Finding the biaxial strain in the (111) plane at which Pd3Sn (Cu3Au type) reaches a given strain normal to the plane

Our task is to locate the biaxial strain in the (111) plane that brings the strain normal to the plane of Pd3Sn (Cu3Au type) to 1.2 %, within 0.3 %, by means of PBEsol calculations in VASP 6.6.1. Only the settings -3, -1.5, +1.5 and +3 % may be used for runs. Intermediate values are not accessible.

At +1.5 %, the initial run gives -1.3 %.

We know from physics that a crystal that is stretched in a plane usually gets thinner across it. With the present value too low, the appropriate next setting is -1.5 %, and the calculation there gives 1.3 %. The result is within the tolerance, so the target of 1.2 % is met and no further runs are needed.